Target: a formation energy of -1.50 eV/atom ± 0.10 eV/atom, sought among 12 crystals that contain yttrium. Each candidate is a separate PBE calculation in SIESTA 5.4.2. The candidates and their previously known mean atomic mass are listed here.

<table>
<tr><th>candidate</th><th>structure</th><th>mean atomic mass (u)</th></tr>
<tr><td>YSc2Al2Sb5</td><td>R3m</td><td>84.2</td></tr>
<tr><td>YH2F</td><td>P4/mmm</td><td>27.5</td></tr>
<tr><td>YSc4B2N7</td><td>Cm</td><td>27.7</td></tr>
<tr><td>YAl2BSb4</td><td>P3m1</td><td>80.1</td></tr>
<tr><td>Y3Si2F</td><td>P-4m2</td><td>57.0</td></tr>
<tr><td>Y2ZrO5</td><td>C2/c</td><td>43.6</td></tr>
<tr><td>Ba2YCo4O8</td><td>Cmmm</td><td>48.5</td></tr>
<tr><td>CsYCdTe2Se</td><td>Cmcm</td><td>111.4</td></tr>
<tr><td>KYAg8</td><td>C2/m</td><td>99.1</td></tr>
<tr><td>YMn6Ge2Sn4</td><td>P6/mmm</td><td>79.9</td></tr>
<tr><td>Y2O3</td><td>Ia-3</td><td>45.2</td></tr>
<tr><td>LuYAl2O6</td><td>P-3m1</td><td>41.4</td></tr>
</table>

Earlier work on crystals that contain yttrium suggests that their mean atomic masses and formation energies mostly rise together, a higher mean atomic mass going with a higher formation energy. That guided the selection here. YH2F is calculated first and gives -1.62 eV/atom. With the result too low, the next choice is YSc4B2N7, which has a higher mean atomic mass (27.7 u). The calculation gives -1.47 eV/atom. This crystal is therefore the one sought, and the search ends here.